Target: a band gap of 2.621 eV, within 0.100 eV. Candidates: 11 crystals of space group R3m. Each is calculated in turn with HSE06 in VASP 6.6.1. The crystal structures come from an earlier relaxation with PBE.

The mean atomic mass is known for all candidates and is given here.

| candidate | mean atomic mass (u) |
|---|---|
| CuAg3SO | 72.54 |
| Li2AlGaGe2 | 42.64 |
| CdHgTeSe | 129.89 |
| Al2In3Sb3As2 | 91.35 |
| Zn3Ga2O6 | 39.23 |
| In2TeC | 92.31 |
| Y2Pt2SbAs | 127.44 |
| Al4SbAsP2 | 45.82 |
| ZnBe3Te2S2 | 51.47 |
| ScAgPBr | 65.93 |
| Li7AgAuN3 | 32.95 |

For crystals of space group R3m, earlier results indicate that the band gap is mostly smaller where the mean atomic mass is higher. The search uses this to decide which candidate to try.

First candidate: CuAg3SO, with 1.827 eV. The result is below the target. Al4SbAsP2 has a lower mean atomic mass (45.82 u) and is tried next. It gives 0.955 eV. For Al4SbAsP2, the value moved the wrong way. The mean atomic mass is not the only factor. The search goes on. The next candidate, Zn3Ga2O6, has a lower mean atomic mass, namely 39.23 u, since the last result was too low. Its value is 2.576 eV. This is the crystal searched for. The search ends.